# Finding the pressure that gives SiO2 (Pa-3) the wanted mean nearest-neighbour distance

Here the target is a mean nearest-neighbour distance of 1.8007 Å for SiO2 (Pa-3), within 0.0005 Å, and the quantity we vary is the pressure. Calculations are done with PBE0 in the unnamed plane-wave code. Keep in mind that calculations are available only at 0, 1.5, 3 and 6 GPa, so the answer has to be one of these settings.

The calculation at 0 GPa comes out at 1.8103 Å. So far the result is too high. Recall that pressure usually brings the atoms closer together. Following that, we try 3 GPa next and obtain 1.8054 Å.

Drawing a straight line through the last two results, we expect the target at about 5.9 GPa. The nearest setting we can use is 6 GPa, and it gives 1.8007 Å. This meets the target of 1.8007 Å within the tolerance, so no further runs are needed.